The question addressed by these PBEsol calculations in CP2K is at which pressure the minimum direct gap of GaAlSb2 (P-4m2) equals 0.508 eV, within a tolerance of 0.010 eV. Only the settings 0, 2, 4 and 6 GPa were available for the runs.

A first calculation at 0 GPa returns 0.359 eV. The opening run sat at one end of the available settings, and the value it produced was too low. The remaining candidates all lie on one side, so 4 GPa comes next. Its result is 0.601 eV. From the last two runs, a linear estimate puts the target at about 2.5 GPa. The closest setting available is 2 GPa, and there the result is 0.511 eV. That value is close enough to the target of 0.508 eV, and no further runs are needed.